# Lattice parameter c of Nb2GeSe (Imm2) as a function of share of Nb replaced by Ta

Runs with PET-MAD-S 1.6 in UPET are used to find the share of Nb replaced by Ta at which Nb2GeSe (Imm2) reaches a lattice parameter c of 11.50 Å. A deviation of up to 0.01 Å is accepted. We can run at 0, 25, 50, 75 and 100 %. No other settings are possible.

We start at 25 %. The result is 11.69 Å.
The value is above the target. The direction is not yet known, so a second run follows at 50 %. It gives 11.64 Å.
Not far enough yet. Continuing in the same direction to 75 % gives 11.57 Å.
A straight line through the two latest points suggests 100 %. Running at 100 %, as close as the settings allow, gives 11.50 Å.
The result lies within the tolerance. No further runs are needed.